The pressure at which Si5Ge (P3m1) reaches a given mean nearest-neighbour distance

This part of the data set asks at which pressure the mean nearest-neighbour distance of Si5Ge (P3m1) reaches 2.341 Å, within 0.002 Å. The answer comes from calculations with PBE in VASP. Calculations exist at 0, 1, 2, 3 and 4 GPa. Settings in between were not run.

Starting at 0 GPa, the calculation gives 2.373 Å. At this point the value is too high. The search continues on the side given by the fact that pressure usually brings the atoms closer together, which leads to 1 GPa and a result of 2.364 Å.

A linear estimate from the last two runs gives about 3.6 GPa. The next run is therefore at 4 GPa, the nearest available setting, and the result is 2.340 Å. Since this falls within the tolerance, the search is complete.